The biaxial strain in the (0001) plane is sought at which MgSnO3 (R3m) has a density of 4.513 g/cm³, within 0.007 g/cm³, using calculations with rev-vdW-DF2 in VASP 6.6.1. Runs could be performed at -2, -1, 0, +1 and +2 % and at no other settings.

The first run, at 0 %, gives 4.545 g/cm³. Since stretching a crystal usually lowers its density and the present value is too high, +1 % is the natural next setting. It yields 4.511 g/cm³. This lies within the tolerance, and the search ends after two runs.